Which biaxial strain in the (111) plane puts the minimum optical phonon frequency of ZrPdSn (half-Heusler) at 169.7 cm⁻¹, within 0.3 cm⁻¹? Calculations with PBE in the unnamed code settle it. Runs are only available at -1.5, -0.75, 0, +0.75 and +1.5 %.

First run at -0.75 %, result 169.1 cm⁻¹. Too low. With one point the direction is unclear, so a second run at 0 % gives 167.5 cm⁻¹. Wrong way. Going to the other side, -1.5 % gives 170.7 cm⁻¹. The target of 169.7 cm⁻¹ lies between the results for -1.5 % and -0.75 %, which are adjacent settings, yet neither is within the tolerance. -0.75 % comes closest at 169.1 cm⁻¹. Linear interpolation puts the crossing near -1.03 %.